**Finding a crystal with a set Young's modulus among crystals that contain cobalt**

Our task is to find, among 13 crystals that contain cobalt, a crystal whose Young's modulus is 144 GPa, within 6 GPa. Each candidate is calculated in turn with PET-OMat-S, using UPET. Below is the volume per atom of each candidate, taken from earlier calculations.

```
candidate                volume per atom (Å³)
CoCu3 (Cmmm)                            11.55
Co2PdSi6 (P-3m1)                        13.85
Cd4Co3 (C2/m)                           17.12
TiCoCu2 (P4mm)                          12.65
Mn2Fe2Co10NiPd (I4/mmm)                 11.35
CoCu2 (I4/mmm)                          11.52
MnFeCo2 (P4/mmm)                        11.71
VCo4Si (Pmc2_1)                         10.90
Al6CoRh5 (Cmmm)                         13.22
Mn2Fe4CoPt (P4/mmm)                     12.06
TmCo3Ag2 (P6/mmm)                       16.12
La2In8Co (P4/mmm)                       25.30
CoCuSn2 (P-6m2)                         18.18
```

We let earlier results for crystals that contain cobalt guide the choice. In those, a larger volume per atom mostly came with a lower Young's modulus. First we calculate La2In8Co and find 78 GPa. We fall short of the target, so the next candidate is Cd4Co3, with a smaller volume per atom of 17.12 Å³. Its result is 66 GPa. For Cd4Co3, the result went the wrong way despite the rule of thumb. Clearly the volume per atom does not decide everything, and the search goes on. Since we are below the target, we choose a crystal with a smaller volume per atom. Mn2Fe4CoPt, at 12.06 Å³, gives 166 GPa. Joining the last two results by a straight line, we expect the target at a volume per atom near 13.17 Å³. The closest remaining candidate is Al6CoRh5 (13.22 Å³), which gives 235 GPa. The result for Al6CoRh5 moved away from the target, against the rule of thumb, so the volume per atom is not all that counts. We continue the search. Since we are above the target, we choose a crystal with a larger volume per atom. TmCo3Ag2, at 16.12 Å³, gives 140 GPa. This is the crystal we were looking for, and the search ends here after five runs.